The search covers 11 crystals of space group I4/mmm for a Fermi velocity of 8.7 ×10⁵ m/s, within 0.4 ×10⁵ m/s. Each candidate is run separately with r2SCAN+D3(BJ) in VASP. The table lists the volume per atom of each candidate, as known from earlier calculations.

| candidate | volume per atom (Å³) |
|---|---|
| WGe2 | 14.9 |
| WP2 | 13.4 |
| BiI2 | 34.8 |
| CuF | 11.4 |
| Si2Sn | 19.0 |
| PdBi2 | 24.5 |
| AgF | 15.1 |
| AuCl | 21.2 |
| AuF | 15.5 |
| I | 38.5 |
| Br | 28.5 |

Among crystals of space group I4/mmm, those whose volume per atom is larger have mostly shown a higher Fermi velocity in earlier results. The search uses this as a guide. First up is AuCl, at 6.0 ×10⁵ m/s. Since the result falls short of the target, the next candidate is chosen with a larger volume per atom. This is Br, with a volume per atom of 28.5 Å³, and its calculation yields 13.0 ×10⁵ m/s. A straight line through the last two results puts the target at a volume per atom of about 24.0 Å³. Of those left, PdBi2 comes nearest (24.5 Å³) and gives 8.7 ×10⁵ m/s. This is the crystal that was wanted, and the search ends.